Using VASP 6.6.1 with r2SCAN+D3(BJ), I searched for the biaxial strain in the (0001) plane at which the density of states near the Fermi level of TiMoS4 (P-6m2) comes to 0.23 states/eV per atom, within 0.01 states/eV per atom. The runs are limited to the following settings: -1, 0, +1 and +2 %.

Run 1 at 0 % comes out at 0.27 states/eV per atom. The value is above the target, but one run says nothing about the slope. A second run at +1 % gives 0.30 states/eV per atom.

The last two runs, joined by a straight line, hit the target at roughly -1.3 %. -1 % is the nearest setting I can use, and it gives 0.24 states/eV per atom. That is within the tolerance, so the search stops here.

For reference, these are all the runs from this search, in the order they were carried out.

| strain (%) | DOS within 0.2 eV of the Fermi level (states/eV per atom) |
|---|---|
| 0 | 0.27 |
| 1 | 0.30 |
| -1 | 0.24 |